I looked for a crystal among 12 crystals of three elements whose mean nearest-neighbour distance is 2.2021 Å, allowing 0.0400 Å either way, using r2SCAN in VASP 6.6.1 on one candidate at a time. The mean atomic mass is already known for every candidate and is listed below.

```
candidate         mean atomic mass (u)
GaAl3N4 (I-42m)                  25.84
ZrTaW (Imma)                    152.00
NaTlSe2 (R-3m)                   96.33
NbMo3N4 (P2/m)                   54.60
VTl3Se4 (I-43m)                 122.50
InPO4 (Cmmm)                     34.96
SrCeO3 (P3m1)                    55.15
Pt2WMo (Pmm2)                   167.49
CsScI4 (Cmmm)                   114.24
K2MgCl4 (I4/mmm)                 34.90
Sc3Ga5N8 (P3m1)                  37.22
W4Mo3N7 (P3m1)                   80.09
```

In earlier results for crystals of three elements, the mean atomic mass and the mean nearest-neighbour distance mostly rise together, with a higher mean atomic mass usually meaning a larger mean nearest-neighbour distance. This guides my choice.

1. The first run, on VTl3Se4, gives 2.6244 Å.
2. To bring the value down I go to a lower mean atomic mass: W4Mo3N7 at 80.09 u gives 2.1717 Å.

I stopped here, since this crystal fits the target of 2.2021 Å.